Target degree of spin polarisation near the Fermi level: candidates among crystals of two elements

The aim is to find, among 14 crystals of two elements, one with a degree of spin polarisation near the Fermi level of 61.0 % to within 2.0 %. Each candidate is calculated in turn with vdW-DF2 in SIESTA. Before these calculations, all structures were relaxed with a different method, PBEsol. The table below lists the mean atomic mass of each candidate, which is already known:

| candidate | structure | mean atomic mass (u) |
|---|---|---|
| Co2Ni | CdI2 type | 58.9 |
| FeCo3 | P4/mmm | 58.2 |
| Mn3Ga | Pm-3n | 58.6 |
| CoRh | NiAs type | 80.9 |
| FePd3 | P4/mmm | 93.8 |
| Co5Cu | P-62m | 59.7 |
| Co3Ag | P-6m2 | 71.2 |
| Co3Pd | P-6m2 | 70.8 |
| NiPd | R-3m | 82.6 |
| Co4Ni | C2/m | 58.9 |
| VO2 | P4_2/mnm | 27.6 |
| MnSb | NiAs type | 88.3 |
| MnPt7 | Cmmm | 177.6 |
| Fe3Ni2 | R-3m | 57.0 |

Among crystals of two elements, a higher mean atomic mass has mostly gone with a lower degree of spin polarisation near the Fermi level in earlier results, and the search uses this as a guide. First, VO2: the result is 98.0 %. The result exceeds the target. We move to a higher mean atomic mass and take CoRh (80.9 u), which yields 31.8 %. The straight line through the last two results reaches the target at a mean atomic mass of about 57.4 u. Next is Fe3Ni2, whose mean atomic mass of 57.0 u is nearest, and the result is 69.2 %. From the last two results, a linear estimate points to a mean atomic mass of roughly 62.2 u. Among those left, Co5Cu is closest with 59.7 u. It returns 60.7 %. This crystal falls within the tolerance and is therefore the match. The search took four runs.